At which biaxial strain in the (001) plane does the volume per atom of AlGa5N6 (Cm) come to 11.06 Å³, within 0.04 Å³? This question is addressed by PET-OMAD-S calculations performed with UPET. The settings considered here are limited to -2.4, -1.2, 0, +1.2 and +2.4 %.

Starting at +1.2 %, we obtain 11.43 Å³. The result to date is too high. It is established that stretching a crystal usually gives it more volume, so the search continues with 0 %, for which a value of 11.23 Å³ is obtained. From a linear estimate through the last two points, the target should lie at roughly -1.0 %. At -1.2 %, the closest available setting, we obtain 11.03 Å³. The result agrees with 11.06 Å³ to within the tolerance, so the search ends here, after three runs in total.